**Screening crystals of space group Cm for effective electron mass**

The target is an effective electron mass of 0.24 mₑ, within 0.01 mₑ, among 8 crystals of space group Cm. Each candidate is calculated in turn with PW91, using GPAW. The geometries used here come from an earlier relaxation with PBE.

From earlier calculations, the minimum direct gap of every candidate is already known:

```json
[
  {"candidate": "Al3Ga2InN6", "minimum direct gap (eV)": 2.0},
  {"candidate": "GaAlN2", "minimum direct gap (eV)": 2.8},
  {"candidate": "AlGa2InO6", "minimum direct gap (eV)": 1.7},
  {"candidate": "Cd2TeS", "minimum direct gap (eV)": 0.4},
  {"candidate": "ScAl2GaN4", "minimum direct gap (eV)": 3.2},
  {"candidate": "Zn2Al3InO8", "minimum direct gap (eV)": 2.1},
  {"candidate": "Zn2CdHgTe4", "minimum direct gap (eV)": 0.3},
  {"candidate": "ZnCd3Se4", "minimum direct gap (eV)": 0.6}
]
```

Within crystals of space group Cm, earlier results link a larger minimum direct gap to a larger effective electron mass in most cases, which guides the choice of candidates. The first candidate is Cd2TeS, with an effective electron mass of 0.07 mₑ. With the result too low, Zn2Al3InO8 is chosen for its larger minimum direct gap of 2.1 eV. It returns 0.29 mₑ. Joining the two latest results by a straight line points to a minimum direct gap of roughly 1.7 eV. AlGa2InO6, with 1.7 eV, is nearest among those left and yields 0.23 mₑ. Here the crystal that was looked for is found, and no further candidates are needed.